Task: among 15 crystals that contain hafnium, find one with a density of 9.043 g/cm³ ± 0.400 g/cm³. Each candidate is calculated separately with PBEsol in VASP.

The mean atomic mass of each candidate is already known:

| candidate | structure | mean atomic mass (u) |
|---|---|---|
| HfCrCN | Cm | 64.13 |
| HfNbW2O8 | P2/m | 63.92 |
| HfCo2W | P4/mmm | 120.05 |
| SrHf2PbO6 | I-42m | 74.78 |
| Ba3Hf2SnO9 | P4/mmm | 68.78 |
| Ce2HfO6 | I4/mmm | 61.64 |
| ZrHfGa2P4F2 | Imm2 | 57.11 |
| Hf2CN4 | P-3m1 | 60.72 |
| Rb2HfCl6 | Fm-3m | 62.46 |
| HfTe2 | Pa-3 | 144.56 |
| Hf2SnO6 | P-3m1 | 63.52 |
| YHf2InO7 | C2 | 61.15 |
| Hf2In3Au3 | Amm2 | 161.54 |
| Hf5W3Si6Ge2 | Pmm2 | 109.86 |
| HfTi2C3 | Immm | 51.71 |

In earlier results for crystals that contain hafnium, mean atomic masses and densities mostly rise together: a higher mean atomic mass, a higher density. The selection follows this trend.

The first candidate is ZrHfGa2P4F2, with a density of 5.047 g/cm³. Too low, so next comes a crystal with a higher mean atomic mass: Hf5W3Si6Ge2, at 109.86 u. It gives 11.068 g/cm³. Too high, so next comes a crystal with a lower mean atomic mass: SrHf2PbO6, at 74.78 u. It gives 9.168 g/cm³. This is the crystal that was looked for. Total: three runs.